At which biaxial strain in the (0001) plane does the mean nearest-neighbour distance of GeSn (R3m) come to 2.6106 Å, within 0.0020 Å? This is answered by PBEsol calculations carried out in VASP 6.6.1. Only -1.6, -0.8, 0, +0.8 and +1.6 % are supported as settings for new runs.

At 0 %, a value of 2.5957 Å is obtained.

It is known that stretching a crystal usually moves its atoms apart. With the current value too low, +1.6 % was therefore chosen next, and 2.6117 Å was obtained.

The target of 2.6106 Å is thus met within the tolerance, and the search is concluded after two runs.